### Screening films that contain chlorine for a target electron affinity

Among 13 films that contain chlorine, one with an electron affinity of 1.087 eV, within 0.200 eV, is sought. Each candidate gets its own r2SCAN calculation in GPAW. Known band gap of the candidates, taken from earlier calculations:

```
candidate,crystal structure,film,band gap (eV)
CsTlICl(110),P4mm,13.7 Å,3.412
CsClO4(001),F-43m,16.2 Å,6.309
PbClF(11-20),P6_3/mmc,6.4 Å,3.727
PbCl2(010),Pnma,4.5 Å,3.718
LiCl(110),rock salt,9.0 Å,5.742
CaBrCl(110),P2/m,14.2 Å,5.141
AgCl(001),rock salt,13.6 Å,1.501
CsClO3(11-20),R3m,12.7 Å,5.793
YH2Cl(11-20),P6/mmm,15.2 Å,1.378
Rb2PdCl6(111),Fm-3m,22.8 Å,1.518
BaCSNCl(010),P2_1/m,7.0 Å,4.290
Si2Ge2Cl(0001),–,"13 Å, H-capped, Cl at the surface",0.736
Cs2TeCl6(111),Fm-3m,12.1 Å,2.968
```

Among films that contain chlorine, a larger band gap has mostly gone with a smaller electron affinity in earlier results, so that guides which candidate to try.

Starting with YH2Cl(11-20): 3.410 eV. That is too high, so the next candidate should have a larger band gap: BaCSNCl(010), with 4.290 eV, which gives 1.341 eV. Linear estimate from the last two results: a band gap of about 4.647 eV. Next is CaBrCl(110) (5.141 eV), the closest left, with 2.079 eV. CaBrCl(110) breaks the rule of thumb: its result lies further from the target. The band gap does not settle everything, and the search continues. Since the value is too high, CsClO4(001) is tried next for its larger band gap of 6.309 eV. It gives 1.087 eV. That matches the target of 1.087 eV within the tolerance. Search done after four runs.